### Screening crystals of the CsCl type by maximum atomic spin moment

Among 9 crystals of the CsCl type, which one reaches a maximum atomic spin moment of 2.850 μB, within 0.080 μB? We calculate the maximum atomic spin moment with LDA in the unnamed code, candidate by candidate.

Earlier calculations give the volume per atom of each candidate. The table lists these values.

| candidate | volume per atom (Å³) |
|---|---|
| MnNi | 11.311 |
| FePt | 13.248 |
| FeCo | 10.564 |
| MnPd | 13.889 |
| MnPt | 14.057 |
| MnAl | 11.951 |
| MnFe | 10.301 |
| FePd | 13.016 |
| FeNi | 10.603 |

For crystals of the CsCl type, volume per atom and maximum atomic spin moment tend to rise together. A larger volume per atom mostly means a larger maximum atomic spin moment. This trend steers the search. We calculate MnPt first. Its maximum atomic spin moment is 3.657 μB. The last result is too high. So the next candidate has a smaller volume per atom: FePd, at 13.016 Å³. It gives 2.922 μB. That crystal meets the target of 2.850 μB. The search ends after two runs.